# Searching crystals that contain potassium for a given density

There are 10 crystals that contain potassium to choose from, and the goal is a density of 2.179 g/cm³ within 0.100 g/cm³. Candidates are calculated in turn with r2SCAN in VASP. Here is the mean atomic mass for all candidates, which was known beforehand.

| candidate | mean atomic mass (u) |
|---|---|
| KLaTa2O6 (Fm-3m) | 63.59 |
| KScTi2O6 (Amm2) | 27.58 |
| Cs2KInI6 (Fm-3m) | 118.11 |
| KPb2PCl2 (P-6m2) | 92.56 |
| K6ZnCdH10 (I-42m) | 23.47 |
| K2SeBr3Cl3 (R-3m) | 55.91 |
| K3IO (Pm-3m) | 52.04 |
| KBaNbSnO6 (F-43m) | 48.40 |
| KAgGeS3 (P2_1) | 52.63 |
| K2SnPbO4 (P-6m2) | 58.51 |

In earlier results for crystals that contain potassium, the mean atomic mass and the density mostly rise together. A higher mean atomic mass therefore points to a higher density, and that guides the choice. For K2SeBr3Cl3, the first candidate, the result is 3.119 g/cm³. To bring the value down, the next candidate has a lower mean atomic mass: KBaNbSnO6 (48.40 u). The result is 5.966 g/cm³. The result for KBaNbSnO6 moved away from the target, against the rule of thumb, so the mean atomic mass is not all that matters here. The search goes on. To bring the value down, the next candidate has a lower mean atomic mass: K6ZnCdH10 (23.47 u). The result is 2.170 g/cm³. That matches the target within the tolerance, so the search stops with this crystal.